Screening crystals that contain oxygen for a target density

Of 12 crystals that contain oxygen, the aim was to identify one with a density of 3.55 g/cm³, to within 0.10 g/cm³. The density was obtained with PBE in VASP 6.6.1, candidate by candidate.

Each candidate's mean atomic mass was available in advance and is shown in the table below.

| candidate | structure | mean atomic mass (u) |
|---|---|---|
| BaSnO3 | P6_3/mmc | 60.81 |
| HfTiGe2O8 | I-4 | 41.63 |
| BaSnTeO2 | P4/mmm | 83.13 |
| InBiTeO2 | I4mm | 96.68 |
| RbAlO2 | Fd-3m | 36.11 |
| Te2SeO9 | P-3m1 | 39.85 |
| La2TiVO6 | P4/mmm | 47.26 |
| NaLiSn4O6 | P-3m1 | 50.06 |
| TiSnO4 | Pnc2 | 38.43 |
| AlWCO | P3m1 | 59.71 |
| ZrHfNb2O8 | P-4m2 | 48.63 |
| SrV4Mn3O12 | Im-3 | 32.41 |

The choice was guided by earlier results for crystals that contain oxygen, in which a higher mean atomic mass mostly went with a higher density.

Starting with InBiTeO2, the density was found to be 8.13 g/cm³.

As the result lay above the target, RbAlO2 was taken next for its lower mean atomic mass of 36.11 u, and it gave 3.59 g/cm³.

It was thus the crystal the search had aimed at, and no further candidates were examined.